**Matching a target maximum atomic spin moment among films that contain iron**

The maximum atomic spin moment of 10 films that contain iron is not yet known. One with 2.203 μB, within 0.040 μB, is wanted. They are calculated one at a time with AM05 in SIESTA. The structures were not relaxed with the method used here. They were relaxed with PBEsol first.

Earlier calculations provide the density of states near the Fermi level of every candidate. The table shows them.

```
candidate,crystal structure,film,DOS within 0.2 eV of the Fermi level (states/eV per atom)
FeNi(110),P4/mmm,3.5 Å,1.0
FeCo2Ni3(110),P4mm,3.5 Å,1.4
Al3Fe4(001),–,"10 Å, Al at the surface",0.8
Fe2Co(010),Fmmm,9.9 Å,0.9
FePt(110),P4/mmm,9.5 Å,0.9
LaFeGe3(100),I4mm,4.3 Å,0.8
MnFeCo2Ni2Pt2(110),–,"8 Å, Fe at the surface",1.1
Fe3Ni2(100),C2/m,5.7 Å,1.1
AlIn2Fe4(001),–,"10 Å, In at the surface",0.8
KFe2As2(101),I4/mmm,3.6 Å,0.6
```

Earlier results on films that contain iron give a trend. Where the density of states near the Fermi level is higher, the maximum atomic spin moment is mostly larger. The choice of candidate follows it.

First comes AlIn2Fe4(001), with a maximum atomic spin moment of 2.323 μB.

The value is too high. So the next pick is KFe2As2(101), whose density of states near the Fermi level is lower, at 0.6 states/eV per atom. It gives 2.177 μB.

This crystal is the one sought. No further candidates need checking.